The target is a formation energy of -0.79 eV/atom, within 0.08 eV/atom, and the candidates are 10 crystals that contain indium. Calculations with PBEsol in VASP are run for one of them at a time. The table below gives the mean nearest-neighbour distance of the candidates, as found in earlier calculations.

| candidate | structure | mean nearest-neighbour distance (Å) |
|---|---|---|
| In3Pd2 | P-3m1 | 2.741 |
| Al2In3Sb5 | I-4m2 | 2.748 |
| InCu3 | Cu3Au type | 2.683 |
| Ga4InAs2P3 | Cm | 2.393 |
| InPOF5 | C2/m | 1.759 |
| ZrInN2 | P4/mmm | 2.301 |
| YScGaInN4 | P2/m | 2.211 |
| InAsOF5 | C2/m | 1.865 |
| Sc2InCo | P4/mmm | 2.793 |
| AlIn5As2P4 | Pmm2 | 2.498 |

Earlier results for crystals that contain indium show that those with a larger mean nearest-neighbour distance mostly have a higher formation energy, and this guides the choice.

We start with Al2In3Sb5, which gives -0.07 eV/atom.

We are above the target, so we move to a smaller mean nearest-neighbour distance and take Ga4InAs2P3 (2.393 Å). The result is -0.32 eV/atom.

Too high. The next candidate, YScGaInN4, has a smaller mean nearest-neighbour distance of 2.211 Å and gives -0.90 eV/atom.

If we draw a straight line through the last two results, the target falls at a mean nearest-neighbour distance of roughly 2.246 Å. The closest candidate left is ZrInN2, at 2.301 Å, which yields -0.74 eV/atom.

The search is complete after four runs, since this crystal meets the requirement.